The question was at which pressure the mean nearest-neighbour distance of Ta2Nb3N5 (R-3m) would come to 2.1617 Å, with a tolerance of 0.0020 Å. Calculations with PBE in VASP 6.6.1 were used to answer it. Runs were limited to 0, 5, 10 and 20 GPa, and the answer was sought among these settings only.

At 0 GPa, the first calculation gave 2.1995 Å. Because pressure usually brings the atoms closer together, a value that was too high pointed towards 5 GPa. The run at 5 GPa gave 2.1890 Å. From the last two runs, a linear estimate placed the target near 18.0 GPa. We used the closest available setting, 20 GPa, and obtained 2.1610 Å. This was within the tolerance, and the search ended there.